## A target Young's modulus among crystals of space group Immm that contain oxygen

Which of 12 crystals of space group Immm that contain oxygen has a Young's modulus of 283 GPa, within 9 GPa? To find out, we calculate the Young's modulus with PBEsol in the unnamed code for one candidate after another.

The table below lists the mean nearest-neighbour distance of each candidate, taken from earlier calculations.

\begin{tabular}{lr}
\hline
candidate & mean nearest-neighbour distance (Å) \\
\hline
Hf3WO8 & 2.03 \\
La2TaN3O & 2.13 \\
Sr3Fe2O5 & 2.09 \\
SrCd2O3 & 2.27 \\
WSi3O8 & 1.80 \\
IrW3O8 & 1.97 \\
Ir3WO8 & 1.96 \\
Lu2WMoO8 & 1.97 \\
HfVSn2O8 & 1.99 \\
Ti2SiGeO8 & 1.85 \\
TaNbP2O8 & 1.77 \\
SiGe3Sn4O16 & 1.90 \\
\hline
\end{tabular}

For crystals of space group Immm that contain oxygen, earlier results suggest that a larger mean nearest-neighbour distance usually comes with a lower Young's modulus, and the search follows this. The first candidate is Hf3WO8, whose Young's modulus comes out at 223 GPa. Too low. Moving to a smaller mean nearest-neighbour distance, the search takes Ir3WO8, at 1.96 Å, which returns 237 GPa. The value lies below the target. The next candidate, SiGe3Sn4O16, has a smaller mean nearest-neighbour distance of 1.90 Å and yields 283 GPa. This is the crystal we were looking for, and the search ends here.